Control of band gap in CaF2 (fluorite) by share of Ca replaced by Zn

Problem: determine the share of Ca replaced by Zn that gives CaF2 (fluorite) a band gap of 4.50 eV ± 0.10 eV. Method: rSCAN, as run in VASP. All calculations used structures previously relaxed with r2SCAN. Calculations are available only at the following settings: 0, 25, 50, 75 and 100 %.

A first calculation at 25 % gives 5.82 eV. The target is lower than this. A second run, at 0 %, is needed to see in which direction to proceed, and it gives 7.97 eV.

A straight line through the last two points puts the target near 40 %. We run at 50 %, the nearest available setting, and obtain 5.02 eV. The change was in the right direction but too small. Going on to 75 % gives 4.56 eV. This is within the tolerance, so the search ends.